We look for the pressure that gives Zn3CdTe2Se2 (Pm) a volume per atom of 25.995 Å³, within 0.040 Å³, using r2SCAN+D4 calculations in VASP 6.6.1. The available runs cover 0, 0.5, 1 and 1.5 GPa and nothing in between.

The search opens at 0 GPa, where the result is 26.680 Å³.

It is known that pressure lowers the volume per atom. With the current value too high, the search moves to 0.5 GPa and obtains 26.416 Å³.

A straight line through the last two runs reaches the target at about 1.30 GPa. The nearest available setting is 1.5 GPa, which gives 25.974 Å³.

The value meets the target of 25.995 Å³ within the tolerance. The search is complete after three runs.